At which pressure does the lattice parameter a of SnS (rock salt) come to 5.667 Å, to within 0.006 Å? Calculations with HSE06 in VASP are used to find out. Settings other than 0, 1.5, 3 and 4.5 GPa cannot be run.

Run 1 at 0 GPa gives 5.795 Å. The last value is too high. Because pressure usually shortens the lattice parameters, the search moves to 3 GPa. The result there is 5.706 Å. A straight line through the last two points meets the target at about 4.3 GPa, so the next run is at 4.5 GPa, the nearest available setting. It gives 5.667 Å. The result is within the tolerance, so no further runs are needed. Total: three runs.